Search for a given maximum zone-centre phonon frequency without LO shift in crystals that contain germanium

Question: which of 11 crystals that contain germanium has a maximum zone-centre phonon frequency without LO shift of 466 cm⁻¹, within 20 cm⁻¹? The maximum zone-centre phonon frequency without LO shift is calculated with AM05 in VASP, one candidate at a time. The mean nearest-neighbour distance of every candidate is known from earlier calculations and listed below.

| candidate | structure | mean nearest-neighbour distance (Å) |
|---|---|---|
| GeS2 | I-42d | 2.24 |
| GeN2 | Pa-3 | 1.63 |
| HfGeO4 | I-4m2 | 1.94 |
| Ti2Pt2SiGe | P-4m2 | 2.54 |
| Si2Ge | Imm2 | 2.37 |
| GeS | R3m | 2.54 |
| ThNi2Ge2 | I4/mmm | 2.52 |
| HfPdGe | half-Heusler | 2.62 |
| GeSe | R3m | 2.65 |
| GeSn | zinc blende | 2.66 |
| SiGe | P-6m2 | 2.38 |

Among crystals that contain germanium, those whose mean nearest-neighbour distance is larger have mostly shown a lower maximum zone-centre phonon frequency without LO shift in earlier results. The search uses this as a guide.

The first candidate, GeSn, gives 228 cm⁻¹.

To go up, the next choice is Si2Ge, whose mean nearest-neighbour distance of 2.37 Å is smaller. It gives 478 cm⁻¹.

This crystal fits the target, so the search stops here.